**Value of pressure giving a required lattice parameter c for Al4TeSeS2 (P3m1)**

The lattice parameter c of Al4TeSeS2 (P3m1) is to reach 15.8442 Å, within 0.0600 Å, by choice of the pressure. Runs use r2SCAN+D3(BJ) in the unnamed code. The available settings are limited to 0, 1.5, 3 and 6 GPa.

The first run, at 0 GPa, gives 16.3464 Å.

The current value is too high. It is known that pressure usually shortens the lattice parameters. The next setting is therefore 1.5 GPa, giving 15.8694 Å.

This is within the tolerance. The search is complete after two runs.